Choosing the pressure that gives CoWP (Pnma) a wanted volume per atom

At which pressure does the volume per atom of CoWP (Pnma) come to 11.748 Å³, within 0.030 Å³? This is answered with calculations in UPET 0.3.1, using PET-MAD-S 1.6. The available settings are limited to 0, 3, 6 and 12 GPa.

The first run is at 0 GPa. It gives 12.035 Å³.

The current value is too high. From physics, pressure lowers the volume per atom. The search therefore moves to 3 GPa. This run gives 11.884 Å³.

A straight line through the last two runs reaches the target at about 5.7 GPa. The nearest available setting is 6 GPa. It gives 11.737 Å³.

The result lies within the tolerance. The search took three runs in total.